Out of 9 crystals with the antifluorite structure, I wanted one whose density came to 10.0 g/cm³ within 0.1 g/cm³. I ran PBEsol calculations in the unnamed plane-wave code, one candidate after another.

I already had the mean atomic mass for all candidates:

| candidate | mean atomic mass (u) |
|---|---|
| Mg2Si | 25.6 |
| K2Se | 52.4 |
| Li2O | 10.0 |
| Rb2Te | 99.5 |
| Li2S | 15.3 |
| K2Ir | 90.1 |
| Li2Se | 31.0 |
| Ca2Pd | 62.2 |
| In2Au | 142.2 |

I relied on a trend seen in earlier results for crystals with the antifluorite structure: a higher mean atomic mass mostly came with a higher density.

1. The first candidate was K2Se, and its density came out as 2.4 g/cm³.
2. Too low, so I moved to a higher mean atomic mass and tried In2Au, whose mean atomic mass is 142.2 u. The result was 10.1 g/cm³.

That was within the tolerance of the target, so this crystal was the one I was looking for.